Picking one of the crystals with the fluorite structure by its lattice parameter a

I searched 8 crystals with the fluorite structure for one with a lattice parameter a of 6.2367 Å, allowing 0.0400 Å either way. The lattice parameter a of each candidate came from a separate PBE+D3 calculation in VASP. What we did know from the start is the mean atomic mass of each crystal:

| candidate | mean atomic mass (u) |
|---|---|
| BaF2 | 58.4 |
| SrF2 | 41.9 |
| SrCl2 | 52.8 |
| MgF2 | 20.8 |
| BeCl2 | 26.6 |
| CaF2 | 26.0 |
| SbO2 | 51.3 |
| CdF2 | 50.1 |

Earlier results for crystals with the fluorite structure show that those with a higher mean atomic mass mostly have a larger lattice parameter a. That gives a sensible way to choose which candidate to try.

The search begins with CaF2. Its lattice parameter a is 5.4878 Å. Since the value falls short, the next candidate is CdF2, whose mean atomic mass of 50.1 u is higher. The result is 5.4644 Å. The result for CdF2 moved away from the target, against the rule of thumb, so the mean atomic mass is not all that counts. The search goes on. Since the value falls short, the next candidate is BaF2, whose mean atomic mass of 58.4 u is higher. The result is 6.2505 Å. This crystal is the answer, since its result is within the tolerance of the target.